**Finding the share of Cu replaced by Ag that gives AlCu5 (P2/m) a chosen density**

The aim here is to find the share of Cu replaced by Ag at which the density of AlCu5 (P2/m) reaches 9.248 g/cm³, to within 0.090 g/cm³. This was done with calculations using EAM in LAMMPS. Because the available runs cover just 0, 20, 80 and 100 %, the question can only be answered to the resolution of these settings.

At 0 %, the first calculation gives 7.545 g/cm³. The first run used the setting at one end of the available range, and the value it gave was too low. This meant that only the settings on one side of it were left to try, so the next run used 20 %, which gave 7.792 g/cm³. This is closer but still short of the target, so I moved further in the same direction to 100 %, which gives 9.263 g/cm³. The result is within the tolerance of the target, so the search finished after three runs. An interpolation between the runs suggests that exactly 9.248 g/cm³ corresponds to about 99.2 %.